Target: a lattice parameter c of 11.18 Å for GeBiSbSe4 (I-4m2), within 0.02 Å. Setting: pressure. Method: PBEsol in VASP 6.6.1. The available settings are limited to 0, 1.5, 3, 4.5 and 6 GPa.

The first run, at 0 GPa, gives 11.28 Å.
The value so far is too high. Since pressure usually shortens the lattice parameters, the next run uses 3 GPa, which gives 11.07 Å.
Drawing a straight line through the last two results puts the target near 1.4 GPa. We run the nearest available setting, 1.5 GPa, and get 11.17 Å.
That falls within tolerance, which finishes the search in three runs.

The table that follows gathers the runs described above, listed in the order they were made.

```
pressure (GPa)  c (Å)
0               11.28
3               11.07
1.5             11.17
```